Calculations with MACE-MPA-0, performed in MACE, are used to determine the pressure at which CeIr5 (P6/mmm) attains a mean nearest-neighbour distance of 2.6636 Å, within 0.0030 Å. The setting can take only the values 0, 5, 10, 15 and 20 GPa, and no others are available for calculation.

A first calculation at 0 GPa gives a value of 2.7253 Å. At this stage the result was too high. It is known that pressure usually brings the atoms closer together. Accordingly, the search moved to 5 GPa, where the calculated value was 2.7070 Å.

The straight line through the two most recent points crosses the target at about 16.9 GPa. A run at 15 GPa, the nearest available setting, gives 2.6760 Å. A straight line through the last two runs reaches the target at about 19.0 GPa. The nearest available setting, 20 GPa, gives 2.6628 Å. This result lies within the tolerance, and the search ended.